Goal: a density of 3.66 g/cm³ for Ge2SnO6 (C2), within 0.05 g/cm³, by adjusting the share of O replaced by S. All runs use MACE-MPA-0+D3(BJ) in MACE. The workflow only runs at a fixed set of settings, so I can choose among 0, 33.3, 66.7, 83.3 and 100 % and no other values.

Starting at 83.3 %, I get 3.56 g/cm³. The value is below the target. With a single run I cannot tell which direction raises it, so I try 33.3 % next and get 4.11 g/cm³. A straight line through the last two runs reaches the target at about 74 %. The nearest available setting is 66.7 %, which gives 3.68 g/cm³. That is within the tolerance, so the search stops here.